For Tl2O (sheet), we look for the share of O replaced by N that brings the gap between filled and empty levels to 0.732 eV, within 0.020 eV. Each run uses r2SCAN in the unnamed code. Here the calculations cover 0, 6.25, 11.11 and 25 % and no other settings.

The first run, at 11.11 %, gives 0.678 eV.

We need a higher value but can't tell the direction from one run, so we check 6.25 %. It gives 0.734 eV.

That is within the tolerance, so we stop here after two runs.

If we interpolate between the runs, we hit exactly 0.732 eV at about 6.42 %.